Using GLLB-SC in GPAW, I search for the share of W replaced by Mo at which the effective hole mass of W2TeSe3 (single layer) equals 0.484 mₑ, within 0.010 mₑ. Before these calculations, I relaxed the crystal structures with r2SCAN. I can only run the calculation at the following settings: 0, 25, 50 and 100 %.

I begin at 0 %, which gives 0.430 mₑ. At the extreme setting I started from, the result was too low. With just one direction left open, 50 % is next, and it gives 0.528 mₑ.

If I draw a straight line through the last two results, it meets the target near 28 %. I run the closest available setting, 25 %, and obtain 0.480 mₑ. This is within the tolerance, so the search ends here.

To close, I list the runs described above in the table below, kept in the order in which I ran them.

```
share replaced (%)  hole mass (mₑ)
0                            0.430
50                           0.528
25                           0.480
```